The aim is to find, among 12 crystals of space group Cm that contain sulfur, one with a band gap of 2.566 eV, within 0.060 eV. Candidates are calculated one by one with HSE06@PBE in GPAW. Structures had been relaxed with PBE before these calculations.

Known mean atomic mass of the candidates:

| candidate | mean atomic mass (u) |
|---|---|
| Mg2Hg3Te4S | 119.28 |
| CsLiH4SO5 | 21.33 |
| Zn6TeS5 | 56.68 |
| Mg3Zn3Se5S | 58.00 |
| ZnCd3Se2S2 | 78.08 |
| Mg2Zn2Cd2SO5 | 43.02 |
| Cd3HgSe2S2 | 94.99 |
| Mg2Cd3Te4S | 92.83 |
| Cd6Te3Se2S | 103.94 |
| Sn4Se5S3 | 80.49 |
| BeCdSeS | 58.11 |
| Mg2Zn3Te4S | 78.72 |

Among crystals of space group Cm that contain sulfur, a higher mean atomic mass has mostly gone with a smaller band gap in earlier results. The choice follows this trend. Mg2Zn3Te4S comes first. Its band gap is 2.314 eV. Too low. Next comes ZnCd3Se2S2, with a lower mean atomic mass of 78.08 u. Result: 1.578 eV. ZnCd3Se2S2 goes against the rule of thumb: its result lies further from the target. The mean atomic mass alone does not decide. The search goes on. Since the value is too low, Mg3Zn3Se5S is tried next for its lower mean atomic mass of 58.00 u. It gives 2.569 eV. That matches 2.566 eV within the tolerance. The search stops after three runs.